The question is at which biaxial strain in the (0001) plane the density of NaS (P6_3/mmc) reaches 2.138 g/cm³, within 0.005 g/cm³. Calculations with PBE+D3(BJ) in GPAW 26.7.0 are used to answer it. The accessible settings are limited to 0, +1, +2 and +3 %.

The search begins at 0 %, which yields 2.174 g/cm³.

Because stretching a crystal usually lowers its density, the search can respond to a value that is too high in a definite way. It continues with +1 %. That run gives 2.140 g/cm³. This result is within the tolerance. No further run is needed.